Calculations with PBEsol in Quantum ESPRESSO are used to identify which of 12 point defects in crystals that contain tellurium reaches a change in volume per atom of −4.34 %, within 0.20 %, by taking the candidates one at a time. Earlier calculations give the distance to the site's neighbours of each candidate, and these values are listed in the table below.

<table>
<tr><th>candidate</th><th>crystal structure</th><th>defect</th><th>mean distance to neighbours (Å)</th></tr>
<tr><td>MgCd2HgTe4</td><td>Cm</td><td>25% Cu</td><td>2.572</td></tr>
<tr><td>Mg2Cd4TeSe5</td><td>P3m1</td><td>Be-doped, cell of 48 atoms</td><td>2.377</td></tr>
<tr><td>ScTe</td><td>P6_3/mmc</td><td>6.25% Y</td><td>2.984</td></tr>
<tr><td>Rb2Te</td><td>antifluorite</td><td>Se-doped, cell of 24 atoms</td><td>3.526</td></tr>
<tr><td>LaAlTe3</td><td>I-4m2</td><td>Sr-doped, cell of 25 atoms</td><td>3.194</td></tr>
<tr><td>CdPb3Te2Se2</td><td>R3m</td><td>12.5% Sb</td><td>3.084</td></tr>
<tr><td>Ca4Te3Se</td><td>Pm-3m</td><td>Sr-doped, cell of 32 atoms</td><td>3.172</td></tr>
<tr><td>MnTe</td><td>NiAs type</td><td>Ni-doped, cell of 36 atoms</td><td>2.769</td></tr>
<tr><td>Cd2TeSe</td><td>R3m</td><td>14.3% N</td><td>2.165</td></tr>
<tr><td>Hg3Te2Se</td><td>I-4m2</td><td>As-doped, cell of 30 atoms</td><td>2.579</td></tr>
<tr><td>PdPt3TeS3</td><td>Pm</td><td>16.7% Fe</td><td>2.449</td></tr>
<tr><td>MgZnCdTe3</td><td>P6_3mc</td><td>Se-doped, cell of 36 atoms</td><td>2.598</td></tr>
</table>

Since earlier results for point defects in crystals that contain tellurium show that a larger distance to the site's neighbours mostly goes with a larger change in volume per atom, the distance to the site's neighbours of each candidate serves as a guide in choosing which one to try.

The first candidate is CdPb3Te2Se2 with 12.5% Sb, and its change in volume per atom comes out as 0.35 %. Since the value lies above the target, we turn to a crystal with a smaller distance to the site's neighbours, namely Cd2TeSe with 14.3% N with 2.165 Å, and obtain −4.39 %. After two runs, Cd2TeSe with 14.3% N gives −4.39 % and so satisfies the target of −4.34 %.